This search uses r2SCAN+D4 in the unnamed plane-wave code to find the biaxial strain in the (100) plane at which BaSrO4 (Cmmm) reaches a mean nearest-neighbour distance of 1.8666 Å within 0.0010 Å. Only a fixed set of settings is available for the runs, namely -1, -0.5, 0, +0.5 and +1 %.

The first run, at +0.5 %, gives 1.8728 Å. The result so far is too high. Since stretching a crystal usually moves its atoms apart, the next setting should lie on the side that corrects this, so we ran 0 %, which gave 1.8662 Å. This result meets the target within the tolerance, so we stopped the search at this point.